At which pressure would the mean nearest-neighbour distance of LiCuCl2 (R-3m) come to 2.442 Å, within 0.007 Å? This was determined by r2SCAN+D3(BJ) calculations in the unnamed plane-wave code. The workflow allowed runs at 0, 3, 6, 9 and 12 GPa and at no other settings.

The search began at 12 GPa, which gave 2.387 Å. Because pressure usually brings the atoms closer together, a result that was too low indicated which side to search next. The workflow ran 6 GPa and obtained 2.445 Å. This value was accepted as within the tolerance, which ended the search.